The task is to find the strain along [100] under uniaxial stress at which the mean nearest-neighbour distance of ThFe2Si2 (I4/mmm) reaches 2.4098 Å, within 0.0020 Å. We answer it with PBEsol calculations in the unnamed code. Here the available settings are -3.6, -2.4, -1.2 and 0 %, and results exist for no others.

The first run, at 0 %, gives 2.4341 Å. We know that stretching a crystal usually moves its atoms apart. With the value so far too high, this tells us to continue with -2.4 %, and that run yields 2.4096 Å. With this result inside the tolerance, the search is finished.